The question for Y2AlBN4 (Cm) is which pressure puts its mean nearest-neighbour distance at 1.7741 Å, allowing 0.0005 Å either way. We find out with PBE calculations in VASP 6.6.1. Calculations were possible only at 0, 2.5, 5, 7.5 and 10 GPa.

Starting with 2.5 GPa, we get 1.7796 Å.

The value so far is too high. Since pressure usually brings the atoms closer together, the next setting should lie on the side that corrects this, so we try 7.5 GPa, which gives 1.7742 Å.

Since the result now agrees with the target within the tolerance, no further runs are needed.